### Finding the strain along [0001] under uniaxial stress that gives In2S3 (R-3c) a chosen band gap

For In2S3 (R-3c), the strain along [0001] under uniaxial stress is varied until the band gap reaches 1.41 eV within 0.01 eV, with each run calculated by HSE06 in VASP. The choice is limited to -0.75, 0, +0.75 and +1.5 %, because runs were possible only at these settings.

We start at 0 %, which gives 1.48 eV. The value is too high. Since a single run does not show the direction, a second run follows at -0.75 %, giving 1.51 eV. A straight line through the last two runs reaches the target at about +1.75 %. The nearest available setting is +1.5 %, which gives 1.41 eV. The difference from the target is within the tolerance, and the search was complete after three runs.